A search over the biaxial strain in the (001) plane for a desired density in Hg4Te2SeS (Aem2)

For Hg4Te2SeS (Aem2), the biaxial strain in the (001) plane is to be found at which the density equals 7.98 g/cm³ within 0.01 g/cm³. To this end, a series of calculations is performed in VASP 6.6.1 with PBEsol. Runs were possible at -2.25, -1.5, -0.75 and 0 % only, and the discussion below is confined to these settings.

A first run is made at 0 %, yielding 7.90 g/cm³.

At −0.75 %, the calculation gives 7.93 g/cm³. This setting was selected because the preceding value was too low and because stretching a crystal usually lowers its density.

From the last two runs, a linear estimate gives about −2.00 %. Of the available settings, −2.25 % lies closest, and it yields 8.01 g/cm³.

A straight line through the last two results reaches the target at about −1.69 %. The nearest available setting is −1.5 %, which gives 7.97 g/cm³.

The result agrees with the target of 7.98 g/cm³ to within the tolerance, so no further runs are required.